Calculations with MACE-MPA-0+D3(BJ) in MACE 0.3.16 are used to determine the strain along [001] under uniaxial stress at which Sn4Se5S3 (Cm) attains a density of 5.35 g/cm³, to within 0.01 g/cm³. The search is confined to the settings 0, +1.5, +3 and +4.5 %, since these are the only ones at which a run can be made.

At 0 %, the starting point, the result is 5.50 g/cm³.

It is known that stretching a crystal usually lowers its density. With the current value too high, this fixes the side on which the search must continue, and the run with +1.5 % returned 5.43 g/cm³.

Drawing a straight line through the last two points, one expects the target near +3.2 %. The run at +3 %, the nearest setting to this, yields 5.35 g/cm³.

With this value inside the tolerance, the search comes to an end.